Selection from films that contain cadmium by electron affinity

Which of 16 films that contain cadmium has an electron affinity of 3.979 eV, within 0.060 eV? We calculate the electron affinity one candidate at a time with PBEsol in VASP 6.6.1. Below, each candidate is given with its mean nearest-neighbour distance from prior calculations.

| candidate | crystal structure | film | mean nearest-neighbour distance (Å) |
|---|---|---|---|
| CdSnP2(110) | I-42d | 6.3 Å | 2.4904 |
| MgCd2Te3(010) | Imm2 | 6.9 Å | 2.7648 |
| Cd2Pb3Te4Se(11-20) | R-3m | 8.8 Å | 2.8514 |
| ZnCdTe2(11-20) | R3m | 4.4 Å | 2.6119 |
| Cd3Se2S(10-10) | – | 11 Å, S at the surface | 2.5340 |
| Na2CdSnS4(001) | I-42m | 13.1 Å | 2.5552 |
| CdTe(10-10) | – | 12 Å, Te at the surface | 2.7693 |
| Cd2Si2AsP3(11-20) | – | 8 Å, As at the surface | 2.2983 |
| Mg2ZnCdS4(11-20) | R-3m | 9.2 Å | 2.4378 |
| CdSnTeSe(11-20) | R3m | 4.3 Å | 2.6683 |
| Cd3TeSe2(110) | Cmc2_1 | 4.3 Å | 2.6012 |
| CdSe(10-10) | wurtzite | 11.2 Å | 2.5905 |
| MgCd2Se3(100) | I-4m2 | 6.4 Å | 2.5688 |
| ZnCd2Te3(010) | Imm2 | 6.7 Å | 2.6834 |
| V2CdO6(010) | C2/m | 7.2 Å | 1.7397 |
| CdCu2GeSe4(100) | I-42m | 14.3 Å | 2.3715 |

Among films that contain cadmium, previous calculations indicate that those with a larger mean nearest-neighbour distance tend to have a smaller electron affinity. The search uses this trend. First, CdSnTeSe(11-20) is calculated, yielding 3.659 eV. The value is too low. Next comes Cd3Se2S(10-10), with a smaller mean nearest-neighbour distance of 2.5340 Å, giving 4.618 eV. Linear estimation gives a mean nearest-neighbour distance of about 2.6235 Å for the target. Among the candidates left, ZnCdTe2(11-20) lies nearest at 2.6119 Å, and its result is 3.245 eV. A straight line through the last two results puts the target at a mean nearest-neighbour distance of about 2.5703 Å. Of the remaining candidates, MgCd2Se3(100) comes nearest (2.5688 Å) and gives 3.979 eV. After four runs, this crystal is identified as the one sought.